Locating a crystal with a specified maximum zone-centre phonon frequency without LO shift among crystals of space group Cm that contain nitrogen

Which of the 9 crystals of space group Cm that contain nitrogen has a maximum zone-centre phonon frequency without LO shift of 596.69 cm⁻¹, to within 10.00 cm⁻¹? The maximum zone-centre phonon frequency without LO shift is calculated for one candidate at a time with PET-OMAD-S in UPET. The candidates, with their known values of mean atomic mass, are as follows.

| candidate | mean atomic mass (u) |
|---|---|
| YSc2InN4 | 44 |
| Ga4InBN6 | 41 |
| TaNbCN | 75 |
| AlGa2BN4 | 29 |
| TaNbN2 | 75 |
| InB5As3N3 | 36 |
| GaB5As3N3 | 33 |
| Zr3HfC2N2 | 63 |
| AlB5As3N3 | 29 |

In earlier results for crystals of space group Cm that contain nitrogen, crystals whose mean atomic mass is higher mostly have a maximum zone-centre phonon frequency without LO shift that is lower. This trend steers the search.

The calculation for InB5As3N3, the first candidate, yields a maximum zone-centre phonon frequency without LO shift of 1272.11 cm⁻¹. Too high. The next choice is TaNbCN, whose mean atomic mass of 75 u is higher, and it yields 596.94 cm⁻¹. This is the crystal the search was looking for, so it ends here.